Calculations with PBEsol in the unnamed plane-wave code are used to search 13 crystals that contain lithium for one whose formation energy comes to −0.461 eV/atom, allowing a deviation of 0.090 eV/atom, with one candidate calculated at a time.

Each candidate's mean atomic mass is available beforehand and is given in the following table.

| candidate | mean atomic mass (u) |
|---|---|
| CsLiMoO4 (F-43m) | 42.83 |
| SrCa5Li3Pt3 (Cm) | 74.51 |
| LiNbO3 (C2/c) | 29.57 |
| LiInTe2 (Fd-3m) | 94.24 |
| Li12Sc4SO11 (Amm2) | 16.83 |
| LiMnBi2 (P4/nmm) | 119.96 |
| Li2FeCl4 (Cmmm) | 30.22 |
| LiNbSe3 (R3c) | 67.35 |
| LiMn2FeO6 (R3) | 26.87 |
| Ba2SrCaLi4Bi4 (C2/m) | 105.50 |
| Li3Au3AsP (P3m1) | 89.70 |
| Li2TmIn (Heusler) | 74.41 |
| LiLaNb2O7 (I-4m2) | 40.33 |

Earlier results for crystals that contain lithium show that those with a higher mean atomic mass mostly have a higher formation energy, and this trend guides the choice of candidates.

For the first candidate, LiMn2FeO6, the result is −1.745 eV/atom.

Since this is too low, a crystal with a higher mean atomic mass is taken next: LiNbSe3, with a mean atomic mass of 67.35 u, which gives −0.764 eV/atom.

The last two results, joined by a straight line, point to a mean atomic mass of about 79.85 u. The search therefore continues with SrCa5Li3Pt3, whose mean atomic mass of 74.51 u is the closest among those left, and obtains −0.454 eV/atom.

With this result, the crystal in question is identified as the one that was sought, after three runs in total.